This search asks at which strain along [0001] under uniaxial stress the volume per atom of AuSn (NiAs type) reaches 22.852 Å³, within 0.010 Å³. r2SCAN calculations in the unnamed code answer it. The data set contains runs at -1, -0.5, 0, +0.5 and +1 % only.

A first run at -0.5 % returns 22.904 Å³. Because the value is too high and stretching a crystal usually gives it more volume, the search chooses -1 % next. That run returns 22.853 Å³. The target, 22.852 Å³, is reached within the tolerance, and the search stops.